Among 11 crystals of four elements, we search for one with a density of 6.31 g/cm³ within 0.20 g/cm³. Candidates are computed one by one using MACE-MPA-0 in MACE.

The table below lists the known mean atomic mass of every candidate.

```
candidate	structure	mean atomic mass (u)
Ba2RuSnO6	P4/mmm	59.04
La2HfNiO6	P4/mmm	61.10
LaY7H8O8	P4mm	37.39
CaZrRu2O6	R32	42.94
LiNbSO	Pmm2	36.98
La2MoN2O2	P-6m2	61.97
ZrHf2TiO8	P-1	52.01
MgTi4MnO8	F-43m	28.48
Mg2AlCuS4	I-42m	33.42
Cr4AlAuS8	F-43m	49.17
Ru3OsGeSn3	P1	115.27
```

The choice of candidates relies on a trend from earlier results for crystals of four elements: a higher mean atomic mass mostly goes with a higher density.

We begin with LiNbSO, obtaining 3.84 g/cm³.

A higher mean atomic mass is needed, and La2HfNiO6 (61.10 u) is calculated next, returning 7.72 g/cm³.

Following a straight line through the last two results points to a mean atomic mass of roughly 52.33 u. The nearest candidate, ZrHf2TiO8 with 52.01 u, gives 6.99 g/cm³.

The linear estimate for mean atomic mass is about 43.54 u. Of the remaining candidates, CaZrRu2O6 (42.94 u) is nearest and returns 6.32 g/cm³.

With this, the crystal sought is found after four runs.